The task is to find the share of Sb replaced by As at which the volume per atom of AlIn3Sb4 (Pmm2) reaches 27.741 Å³, within 0.300 Å³. We answer this with MACE-MPA-0 calculations in MACE. The available settings are 0, 37.5, 50, 87.5 and 100 %. Nothing in between can be computed.

We start at 37.5 % and get 31.938 Å³. Too high so far. To see which way the value moves, we try 50 % and get 31.109 Å³. Still short of the target, though moving the right way. At 100 %, further along, the result is 27.947 Å³. That is close enough to 27.741 Å³, and the search ends after three runs.